Picking a crystal from crystals of four elements by its maximum zone-centre phonon frequency without LO shift

This page records a search among 8 crystals of four elements for a maximum zone-centre phonon frequency without LO shift of 747.0 cm⁻¹ (tolerance 20.0 cm⁻¹). Calculations were done one by one with MACE-MPA-0 in MACE.

The table below lists the mean atomic mass of each candidate, which was already known.

```
candidate    structure  mean atomic mass (u)
BaCaZr2O6        I-42m                 45.59
Sr2ZrTiS6       P4/mmm                 50.67
LiPb2BiO6           R3                 72.63
Ba3CaAs2O       P4/mmm                 88.27
LaAlGa2O6           R3                 40.13
Al3In2Sb4As        R3m                 87.25
Ta2Bi3N3O4       I-4m2                 91.24
CuPd3Sn2Bi2       Pmm2                129.77
```

I chose the next candidate using a trend from earlier results for crystals of four elements: where the mean atomic mass is higher, the maximum zone-centre phonon frequency without LO shift is mostly lower.

1. The search starts at LiPb2BiO6, whose maximum zone-centre phonon frequency without LO shift is 567.0 cm⁻¹.
2. Below the target, so I went to a lower mean atomic mass. BaCaZr2O6 (45.59 u) gives 744.8 cm⁻¹.

This crystal is the match, and the search is finished after two runs.